## Target density of SnSeS (P6_3mc) and the biaxial strain in the (0001) plane that yields it

We search for the biaxial strain in the (0001) plane at which the density of SnSeS (P6_3mc) reaches 5.359 g/cm³ within 0.007 g/cm³, using PBE+D3(BJ) calculations in VASP 6.6.1. The available settings are limited to -0.8, 0, +0.8 and +1.6 %.

We start at 0 % and obtain 5.308 g/cm³. The current value is too low. Since stretching a crystal usually lowers its density, the next run uses -0.8 % and gives 5.355 g/cm³. This value is within the tolerance, which ends the search.